### Search over pressure for a target lattice parameter a of Si3N4 (P6_3/m)

The task is to find the pressure at which the lattice parameter a of Si3N4 (P6_3/m) reaches 7.60 Å, within 0.01 Å. This is determined by calculations with PBEsol in VASP. Calculations are available only at the following settings: 0, 2.5, 5 and 7.5 GPa.

Run 1 at 0 GPa gives 7.63 Å. So far the value is too high. It is known that pressure usually shortens the lattice parameters. The next setting is therefore 5 GPa, which gives 7.57 Å.

A straight line through the last two runs reaches the target at about 2.5 GPa. The nearest available setting is 2.5 GPa, which gives 7.60 Å. This meets the target of 7.60 Å within the tolerance, and the search stops here.